# Tuning the lattice parameter a of Zn3Cu3P4 (P-43m) by share of P replaced by S

To find the share of P replaced by S that brings the lattice parameter a of Zn3Cu3P4 (P-43m) to 5.5406 Å (within 0.0010 Å), a series of PBE calculations was run in Quantum ESPRESSO. Only the following settings can be checked: 0, 6.25, 12.5 and 25 %.

Run 1 was made at 6.25 % and gave 5.5298 Å. Since the value is too low and the direction is not yet known, a second run was made at 25 %. It gives 5.5504 Å. Drawing a straight line through the last two results puts the target near 16.1 %. At 12.5 %, the nearest setting available, the result is 5.5408 Å. This lies within tolerance of the target of 5.5406 Å, and the search ends after three runs.

The table below gives every run from this memo, in order of execution.

\begin{tabular}{lr}
\hline
share replaced (\%) & a (Å) \\
\hline
6.25 & 5.5298 \\
25 & 5.5504 \\
12.5 & 5.5408 \\
\hline
\end{tabular}